## Finding the pressure at which YScO3 (R-3c) reaches a target change in volume per atom

The change in volume per atom of YScO3 (R-3c) is to reach -2.63 %, within 0.10 %, by a suitable choice of pressure. Calculations with PBEsol in Quantum ESPRESSO 7.5 find it. Only the settings 1.5, 3, 4.5 and 6 GPa can be used for runs.

Start at 1.5 GPa: the result is -0.91 %. An end setting was used first and its value is too high. Only one side is left to search, and 3 GPa comes next, with -1.79 %. Drawing a straight line through the last two points puts the target near 4.4 GPa. We run the nearest setting, 4.5 GPa, and get -2.62 %. This lies within the tolerance, so the search ends after three runs.